### Pressure required for a target lattice parameter b in H2C4SN (P2_1/c)

The aim was a lattice parameter b of 15.8911 Å for H2C4SN (P2_1/c), with a tolerance of 0.0200 Å, reached by varying the pressure. All runs were done in the unnamed code at the rVV10 level. Runs were available for 0, 1.5, 3, 4.5 and 6 GPa, and only for these.

The run at 0 GPa came first and yielded 16.1120 Å. It is known that pressure usually shortens the lattice parameters. With the value too high, 3 GPa was chosen next and gave 15.8992 Å. The result lay within the tolerance of the target, so no further runs were made.